**Finding the biaxial strain in the (0001) plane that gives NbCrW3N5 (P3m1) a chosen mean nearest-neighbour distance**

At which biaxial strain in the (0001) plane does the mean nearest-neighbour distance of NbCrW3N5 (P3m1) reach 2.1540 Å, within 0.0009 Å? This section answers the question with PBE calculations in VASP 6.6.1. The set of allowed settings is limited to -1.5, -1, -0.5 and 0 %.

The search begins with a run at -0.5 %, which gives 2.1558 Å. To correct a value that is too high, we use the fact that stretching a crystal usually moves its atoms apart. This leads to -1.5 %, and the run gives 2.1472 Å. The target is bracketed by the runs at -1.5 % and -0.5 %. A run at -1 %, in between, gives 2.1514 Å. Neither -1 % nor -0.5 % gives a result within the tolerance, although 2.1540 Å lies between their results and no setting exists between them. Of the two, -0.5 % is closer, with 2.1558 Å. If we draw a straight line between the two results, it meets the target at about -0.70 %.

The runs discussed above are gathered in the following table, listed in the order they were carried out.

```
strain (%)  mean nearest-neighbour distance (Å)
-0.5                                     2.1558
-1.5                                     2.1472
-1                                       2.1514
```